This section records a search for the biaxial strain in the (001) plane that brings the in-plane stress of TaC (rock salt) to 12.878 GPa, with a tolerance of 1.000 GPa. All runs use PBEsol in VASP 6.6.1. Calculations are available only at the following settings: -1.6, -0.8, +0.8 and +1.6 %.

A first calculation at +0.8 % gives 6.858 GPa. As the result to date is too low, and because more stretching needs more tensile stress, the search moves to +1.6 %. This gives 13.038 GPa.

This value is acceptable, being within the tolerance, and the search concludes with two runs in all. An interpolation between the runs places exactly 12.878 GPa at about +1.579 %.